### Searching crystals that contain zinc for a given minimum direct gap

Among 10 crystals that contain zinc, I looked for one with a minimum direct gap of 1.58 eV, give or take 0.07 eV. Each candidate was calculated separately with r2SCAN in VASP 6.6.1.

The table below lists the formation energy of each candidate, as known from earlier calculations.

```
candidate           formation energy (eV/atom)
MgZn2O3 (Cm)                            -2.086
Zn2Pb2Se3S (Pm)                         -0.684
Zn2TeSe (Pm)                            -0.686
ZnBeHgS3 (P3m1)                         -0.699
MgZnCdO3 (P2_1/m)                       -1.894
MgZnGa4O8 (F-43m)                       -2.228
ZnCdGe4O10 (Amm2)                       -1.653
Zn3P2 (Ia-3)                            -0.243
MgZnPI (Pmm2)                           -0.682
Zn3Cd3Te5Se (P3m1)                      -0.557
```

What helps here is that, in earlier results for crystals that contain zinc, a higher formation energy has mostly come with a smaller minimum direct gap. So the formation energy can guide which one to check.

The first calculation is for Zn3Cd3Te5Se. It gives 0.75 eV.

The value falls short, so the search moves to a lower formation energy. ZnCdGe4O10, with -1.653 eV/atom, comes out at 2.47 eV.

Since the result is above the target, I picked a crystal with a higher formation energy, ZnBeHgS3 with -0.699 eV/atom, and got 1.32 eV.

After three runs, I have to report that the search came up empty. The results and the search rule both point to a formation energy somewhere between -1.653 eV/atom and -0.699 eV/atom, and there's no untried candidate in that interval. ZnBeHgS3's value of 1.32 eV was the nearest we got.